The aim was to find the pressure at which the Grüneisen parameter of Pb (fcc) reached 2.273, within 0.010. This was determined by calculations with PBEsol in Quantum ESPRESSO. Only the settings 0, 1, 2 and 4 GPa were accessible to the calculations.

The first run, at 0 GPa, gave 2.383. Because the opening run sat at an extreme of the range and its result exceeded the target, the search continued from the one side left open. Setting 2 GPa was tried next and yielded 2.213. The last two results, joined by a straight line, pointed to roughly 1.3 GPa. Since 1 GPa was the nearest available setting, the run was made there, giving 2.278. This value satisfied the tolerance set for the target, and the search finished after three runs in total.